## Locating a specified formation energy among crystals of space group R3

For 11 crystals of space group R3, the formation energy is calculated with PBE in SIESTA 5.4.2, candidate by candidate, until one reaches -1.4802 eV/atom within 0.0800 eV/atom. For each candidate, the volume per atom is already known from earlier calculations:

```
candidate  volume per atom (Å³)
Zn2GePbO6                  11.6
VCo3Si3Ge                  12.1
LaScAl2O6                  10.7
ScGa3O6                    10.7
Zn2GeSnO6                  10.9
LiNbMoO6                   12.2
Pd4Si3Ge                   15.1
NiIr3Si4                   13.2
Li2TaNbS6                  19.6
AlBi3O6                    14.8
Ru4Ge3Sn                   15.6
```

Among crystals of space group R3, a larger volume per atom mostly goes with a higher formation energy, according to earlier results. This guides the choice of candidates.

1. Calculation of ScGa3O6 comes first and gives -2.2100 eV/atom.
2. The result lies below the target. Next is NiIr3Si4, whose volume per atom of 13.2 Å³ is larger, and the calculation gives -0.5556 eV/atom.
3. The linear estimate from the last two results is a volume per atom of about 11.8 Å³. The closest remaining candidate is Zn2GePbO6, with 11.6 Å³. It gives -1.2524 eV/atom.
4. Linear estimate from the last two results: a volume per atom of about 11.1 Å³. Nearest candidate left: Zn2GeSnO6, with 10.9 Å³, giving -1.4913 eV/atom.

That is within the tolerance, which ends the search with this crystal.